This section determines, by LDA calculations in CP2K 2026.2, the share of Mg replaced by Cu for which the density of Mg3ZnO4 (Pmmm) is 4.5 g/cm³, within 0.1 g/cm³. No settings other than 0, 33.3, 66.7 and 100 % are accessible to calculation.

At 100 %, the first run yields 7.3 g/cm³. At the limit of the range the value obtained was higher than required. The search therefore moves inward to 66.7 %, for which the calculation gives 6.4 g/cm³. The previous step fell short of the target in the correct direction. A run further on, at 0 %, yields 4.5 g/cm³. This result lies within the tolerance, and the search ended.